We want the maximum zone-centre vibration frequency of SiC (zinc blende) to come to 703.0 cm⁻¹, within 4.0 cm⁻¹, by changing the share of Si replaced by Sn. Calculations with PBEsol in VASP show when it does. Keep in mind that runs can be done at 0, 25, 50, 75 and 100 % and nowhere in between.

At 0 %, the first result is 812.5 cm⁻¹. The first result, taken at an end of the range, was too high. That leaves settings on one side only, so we go on with 25 %, which yields 781.9 cm⁻¹. A straight line through the last two runs reaches the target at about 89 %. The nearest available setting is 100 %, which gives 630.0 cm⁻¹. A linear estimate from the last two runs points to about 64 %, so we run at 75 %, the closest setting, and get 691.4 cm⁻¹. Now the target is enclosed by the runs at 25 % and 75 %. Between them we pick 50 %, which gives 711.4 cm⁻¹. Neither 50 % nor 75 % lands within the tolerance, although their results lie on either side of 703.0 cm⁻¹. Of the two, 50 % comes closest, with 711.4 cm⁻¹. Linear interpolation suggests the target would be met at about 60 %.